The aim of this part of the work was to locate the biaxial strain in its plane for which the band gap of HfSn3Se6S2 (single layer) equals 0.320 eV within a tolerance of 0.005 eV. The calculations were carried out with PBE in SIESTA 5.4.2. Prior to these calculations, the crystal structures were relaxed with PBEsol. Since runs are possible only at -1.5, -0.75, 0, +0.75 and +1.5 %, the answer is restricted to these values.

We began at 0 %, where the calculation yields 0.299 eV. As this falls short of the target and the direction of the dependence was not yet known, we made a second run at +1.5 % and obtained 0.349 eV.

A straight line through the last two results reaches the target at about +0.63 %. The nearest available setting is +0.75 %, which gives 0.323 eV. This value lies within the tolerance, so the search was complete after three runs.